We searched 10 crystals that contain germanium for an effective electron mass of 0.17 mₑ within 0.01 mₑ, calculating one candidate at a time with LDA in CP2K. Relaxation of the structures was done earlier with r2SCAN.

From earlier calculations, the candidates have the following band gaps:

```
candidate     structure  band gap (eV)
K2GeSnCl6            Pm          3.006
MnGeO3              R-3          1.129
Si11Ge             P3m1          0.372
Si7GeSn2             Cm          0.309
Zr2Zn4SiGeN8         P1          2.309
Si3Ge3N8             Pm          3.560
Si8Ge7C              C2          0.350
Zn4SiGeSn2N8         P1          1.487
Zn3SiGe2C3S3       P31c          1.380
Cs4GeSnI7Cl5         P1          0.391
```

The choice is guided by earlier results for crystals that contain germanium: where the band gap is larger, the effective electron mass is mostly larger. The first candidate is Si3Ge3N8, with an effective electron mass of 0.45 mₑ. Since the value is too high, we pick Zn4SiGeSn2N8 with its smaller band gap (1.487 eV) and obtain 0.18 mₑ. That is within tolerance. This crystal is the one looked for, and the search ends.